We search 11 crystals that contain oxygen for an electronic permittivity of 4.71, allowing 0.10 either way. One candidate at a time, the electronic permittivity is calculated with LDA in Quantum ESPRESSO. The crystal structures had been relaxed beforehand with PBE.

Earlier calculations provide the band gap of every candidate, as listed here.

| candidate | band gap (eV) |
|---|---|
| Al2O3 (R-3c) | 5.793 |
| MgZnO2 (R3m) | 1.576 |
| ScAl3O6 (P-3m1) | 3.972 |
| BaTiO3 (P4mm) | 1.722 |
| Y2O3 (P-3m1) | 4.041 |
| Li4SO (P4/mmm) | 2.608 |
| Li2O (antifluorite) | 4.809 |
| SiO2 (P3_121) | 5.460 |
| LiNbO2 (P6_3/mmc) | 1.602 |
| YAuO2 (P6_3/mmc) | 2.668 |
| MgZnO2 (R-3m) | 2.378 |

Earlier results show that, for crystals that contain oxygen, the electronic permittivity is mostly lower where the band gap is larger. This is the rule we use to pick candidates. We begin with Li4SO, which gives 3.63. We are too low, which points to a crystal with a smaller band gap. With 1.602 eV, LiNbO2 fits, and it gives 8.61. A linear estimate from the last two results suggests a band gap of roughly 2.390 eV. MgZnO2 (R-3m), with 2.378 eV, is the nearest candidate left, and its result is 4.17. The result is below the target. We therefore move to a smaller band gap and try BaTiO3 (1.722 eV), which gives 5.90. After four runs, we have to stop here. The results and the search rule point to a band gap somewhere from 1.722 eV to 2.378 eV, and no candidate we have not yet tried lies in that window. The nearest we came was MgZnO2 (R-3m)'s value of 4.17.